Among 13 crystals of three elements, we seek one with an effective electron mass of 0.7 mₑ within 0.1 mₑ. The effective electron mass is calculated for one candidate at a time with PBEsol in VASP. The minimum direct gap of each candidate, known from earlier calculations, is listed below.

| candidate | structure | minimum direct gap (eV) |
|---|---|---|
| MgSiO3 | R3c | 5.5 |
| GaAl3N4 | P-4m2 | 3.2 |
| SrZrO3 | Cmcm | 3.6 |
| ZnPbTe2 | R3m | 1.4 |
| MgSc2S4 | spinel | 1.5 |
| Li4TeO5 | P-1 | 3.0 |
| Cs2HF | R-3m | 3.4 |
| Zn3HgTe4 | Cm | 0.6 |
| HfInAu | half-Heusler | 0.8 |
| Cd4Te3Se | P3m1 | 0.3 |
| Zn4Te3S | Cm | 0.6 |
| TiGe2O6 | C2/c | 3.2 |
| Si4PbC5 | I-4 | 2.3 |

Within crystals of three elements, a larger minimum direct gap has mostly been found together with a larger effective electron mass in previous results, and this observation informs which candidate is examined next.

We begin with Si4PbC5, for which the effective electron mass comes out as 0.3 mₑ. This result is too low, so a crystal with a larger minimum direct gap is chosen next: Cs2HF, with a minimum direct gap of 3.4 eV. It gives 0.5 mₑ. The result being too low, the search proceeds to SrZrO3, whose minimum direct gap of 3.6 eV is larger. It returns 0.6 mₑ. This identifies the crystal sought, and no further candidates need to be examined.